For GaSb (zinc blende) we ask which share of Ga replaced by Al gives a linear thermal expansion coefficient at 300 K of 5.79 ×10⁻⁶/K within 0.10 ×10⁻⁶/K. The answer comes from a series of PBEsol calculations carried out in VASP. Keep in mind that runs are possible only at 0, 25, 50, 75 and 100 %.

We start at 75 % and obtain 4.59 ×10⁻⁶/K.

We are below the target and need a second point to find the direction. At 50 % the result is 5.20 ×10⁻⁶/K.

A linear estimate from the last two runs puts the target near 26 %. We run at 25 %, the closest available setting, and get 5.80 ×10⁻⁶/K.

This is close enough to 5.79 ×10⁻⁶/K, so the search is complete after three runs.